Finding the strain along [0001] under uniaxial stress at which Ti2Al3PtRu4 (R3m) reaches a given transverse strain

Our task is to locate the strain along [0001] under uniaxial stress that brings the transverse strain of Ti2Al3PtRu4 (R3m) to 0.4 %, within 0.1 %, by means of PET-OMat-S calculations in UPET 0.3.1. The admissible settings for a run are -3, -1.5, +1.5 and +3 %. No other values can be treated.

The first run, at +3 %, gives -0.8 %. Because a crystal that is stretched in one direction usually shrinks across it, a result that is too low tells us on which side of the current setting to look. The next run uses +1.5 % and yields -0.4 %.

From a linear estimate based on the last two runs, the target should be reached at about -1.5 %. The run at -1.5 %, the nearest possible setting, gives 0.4 %. This lies within the tolerance of the target, and the search ends here after three runs.

The runs described above are collected in the following table, in the order in which they were carried out.

```
strain (%)  transverse strain (%)
3                            -0.8
1.5                          -0.4
-1.5                          0.4
```